Out of 12 crystals of two elements, we look for one with a density of 5.1 g/cm³, within 0.4 g/cm³, and compute the density one candidate at a time with r2SCAN in VASP. We already know the mean atomic mass of every candidate, so we list it here:

```
candidate           mean atomic mass (u)
EuTe (rock salt)                   139.8
SiSn2 (Imm2)                        88.5
CoPt3 (Cu3Au type)                 161.0
Si3Ge2 (R3m)                        45.9
EuSn3 (Cu3Au type)                 127.0
YMg (CsCl type)                     56.6
RuSe2 (Pa-3)                        86.3
CoSe (rock salt)                    69.0
SrAu5 (P6/mmm)                     178.7
VCl (rock salt)                     43.2
Li2Ga5 (P4/mbm)                     51.8
NiMo (Pmma)                         77.3
```

If we look at earlier results for crystals of two elements, a higher mean atomic mass mostly comes with a higher density. We choose the next candidate with that in mind.

We try CoPt3 first and find 18.6 g/cm³. The result is above the target, so we go for a lower mean atomic mass. With VCl, at 43.2 u, we get 3.8 g/cm³. A straight line through the last two results aims at a mean atomic mass near 53.5 u. So we run Li2Ga5, whose mean atomic mass of 51.8 u is the closest left, and get 5.3 g/cm³. Here we find it: this is the crystal we are after.